Using MACE-MPA-0 in MACE, the share of Ga replaced by Al was adjusted from run to run to bring the Poisson's ratio of GaInSb2 (P3m1) to 0.2963, within 0.0006. The available settings are limited to 0, 33.3, 66.7 and 100 %.

At 33.3 %, the starting point, the result is 0.2926. The value is below the target. With only one point the direction is unclear, so 66.7 % is tried next, giving 0.2964. The value is accepted, being within the tolerance, and the search ends. By interpolation, the value of exactly 0.2963 corresponds to roughly 65.8 %.